### Finding a target electronic permittivity among crystals of space group C2/m

This entry searches 12 crystals of space group C2/m for an electronic permittivity of 4.2, within 0.2. Each candidate is calculated in turn with PBEsol in the unnamed code.

Below is the minimum direct gap for every candidate. These values were calculated earlier.

| candidate | minimum direct gap (eV) |
|---|---|
| Ba2Nb2O7 | 4.38 |
| Sc2GaIn2N5 | 1.56 |
| CaC2 | 2.58 |
| Sr4GeSnO8 | 2.84 |
| Y2Si2S7 | 1.83 |
| YSc2In2N5 | 1.45 |
| LaNbO4 | 3.65 |
| CdSbS2Br | 1.58 |
| GaAlN2 | 2.16 |
| Ba2TaBiO6 | 2.44 |
| Lu2O3 | 3.74 |
| Y2ScCu3O6 | 2.50 |

Within crystals of space group C2/m, the electronic permittivity is mostly lower where the minimum direct gap is larger. Earlier results show this trend. It guides which candidate comes next. The first run is for Ba2TaBiO6. Its electronic permittivity is 5.7. The result is above the target. The next candidate should have a larger minimum direct gap. Sr4GeSnO8, at 2.84 eV, gives 4.1. The crystal meets the target. No further candidates are needed.